The task: find, among 12 crystals that contain aluminium, one with a Young's modulus of 307.04 GPa, to within 9.00 GPa. Each candidate is calculated separately with PET-OMat-S in UPET 0.3.1.

Earlier calculations give the formation energy of each candidate:

```
candidate            formation energy (eV/atom)
Ti5Al4Cu (P4/mmm)                         -0.35
ScAl2In2N5 (C2/m)                         -0.65
Al2GaPd2Pt (Cmmm)                         -0.77
Al6As5P (P3m1)                            -0.50
Al8Co3Cu3Rh2 (Pmm2)                       -0.57
Al5Co2NiIr2 (P2/m)                        -0.74
Al5Co3 (Pm)                               -0.32
YSc3AlN5 (R3m)                            -1.70
TiTaAl2C4 (C2/m)                          -0.14
Al2Ga2InSb5 (R3m)                         -0.12
AlGaInSb3 (P6_3mc)                        -0.11
Zr6AlSn (Pm-3)                            -0.31
```

We use a trend from earlier results. In crystals that contain aluminium, the Young's modulus is mostly lower when the formation energy is higher. The first candidate is Al5Co2NiIr2. Its Young's modulus comes out at 230.80 GPa. This is too low. So the next crystal should have a lower formation energy. We take Al2GaPd2Pt, with formation energy -0.77 eV/atom. It gives 104.36 GPa. This is further from the target, not closer. So formation energy does not explain everything. The search continues after Al2GaPd2Pt. Since the result is too low, we choose a crystal with a lower formation energy. This is YSc3AlN5, at -1.70 eV/atom. Its result is 308.15 GPa. This crystal meets the target of 307.04 GPa. The search ends after three runs.